Out of 16 crystals of space group P2, which one has a density of 7.62 g/cm³ (within 0.20 g/cm³)? To find out, we calculated the density for the candidates one after the other, using PET-OMAD-S in UPET 0.3.1.

For every candidate the mean atomic mass is already known, and we list it here.

```
candidate,mean atomic mass (u)
ZnPb5SeS5,111.72
Ti2Al5Ag,42.31
TaAl2SbO8,40.39
SiGeO4,27.45
HfTiWSi6,64.30
WGePbO6,62.18
ZrTaWMoSi8,64.72
TaVAl2O8,34.49
TiTaMoSi6,54.81
Y2TaNbO8,48.30
MgZnW2O8,48.78
Ti3WSi5Ge3,57.15
AlSiGeO6,24.85
Na6WSiO8,29.87
WMoSi4,65.36
Ta3Mo3C5N,75.40
```

To pick candidates, we used a trend from earlier results for crystals of space group P2. There, a higher mean atomic mass mostly comes with a higher density.

We started with TaVAl2O8, which gives 5.95 g/cm³. Since this is too low, the next candidate should have a higher mean atomic mass. We chose Y2TaNbO8 (48.30 u) and got 6.65 g/cm³. Drawing a straight line through the two latest results, we expect the target near a mean atomic mass of 67.44 u. The closest remaining candidate is WMoSi4 at 65.36 u, which gives 8.18 g/cm³. Following a straight line through the last two points, the target should be at a mean atomic mass of roughly 59.12 u. Ti3WSi5Ge3 (57.15 u) is the closest remaining candidate, and it gives 6.66 g/cm³. A linear estimate based on the last two results gives a mean atomic mass of about 62.34 u. Of the remaining crystals, WGePbO6 is closest at 62.18 u, and its result is 5.00 g/cm³. For WGePbO6, the result moved away from the target, against the rule of thumb, so the mean atomic mass is not all that counts. We carried on with the search. A higher mean atomic mass should raise the result, so ZrTaWMoSi8 (64.72 u) is calculated next, giving 7.57 g/cm³. Since this is within the tolerance of the target, we can stop here.